Among 10 crystals of three elements, a crystal with a minimum direct gap of 2.647 eV ± 0.080 eV is sought. Candidates are calculated one by one with optB86b-vdW in VASP. Structures: relaxed with r2SCAN prior to the calculations reported here.

The following table gives the mean atomic mass, known beforehand, for every candidate.

| candidate | mean atomic mass (u) |
|---|---|
| CsPbCl3 (cubic perovskite) | 89.3 |
| TlAgTe (P4/nmm) | 146.6 |
| Zr3SiO8 (P2/m) | 35.8 |
| SrPbO3 (I4/mcm) | 68.6 |
| Cd3SeS2 (Imm2) | 80.1 |
| Ga3AsP2 (P3m1) | 57.7 |
| BaCu2O2 (I4_1/amd) | 59.3 |
| AlCuSe2 (I-42d) | 62.1 |
| Si5SnC6 (P3m1) | 27.6 |
| Ge2SnTe3 (Cm) | 107.8 |

The selection uses a trend seen in earlier results for crystals of three elements: a higher mean atomic mass mostly comes with a smaller minimum direct gap. The search begins with SrPbO3, for which the calculated minimum direct gap is 0.224 eV. Too low. Moving to a lower mean atomic mass, Si5SnC6 (27.6 u) is calculated next and gives 2.583 eV. This meets the target within the tolerance, and the search among the crystals ends here.